We want the lattice parameter a of Mg2Zn3O5 (Cm) to be 11.415 Å, give or take 0.040 Å. The setting we change is the share of Zn replaced by Cd. Each run is a MACE-MPA-0 calculation in MACE 0.3.16. The calculations can be done at 0, 33.3, 66.7 and 100 %. No other settings are available.

First run: at 100 %, we get 11.653 Å. The first run sat at one end of the settings, and the value was too high. There is nowhere to go but the other way. So the next run uses 66.7 %, which gives 11.404 Å. This is close enough to the target of 11.415 Å, and we stop after two runs. If we interpolate between the runs, the value hits exactly 11.415 Å at about 68.2 %.